This section looks for the pressure that gives SiGeO4 (C2) a change in volume per atom of -21.2 %, allowing a tolerance of 0.7 %. The calculations were carried out with PBEsol in the unnamed code. Only a fixed set of settings was available for the calculations, namely 3, 6, 9 and 12 GPa, so the answer has to be one of these.

At 12 GPa, the first calculation gives -24.7 %. The first run used the setting at one end of the available range, and the value it gave was too low. This meant that only the settings on one side of it were left to try, so the next run used 6 GPa, which gave -17.0 %. The last two runs, joined by a straight line, point to about 9.3 GPa. At 9 GPa, the closest setting to that, the value is -21.4 %. This is close enough to -21.2 % to meet the tolerance, and so the search ended.

The runs are set out below in the order they were done.

```
pressure (GPa)  change in volume (%)
12                             -24.7
6                              -17.0
9                              -21.4
```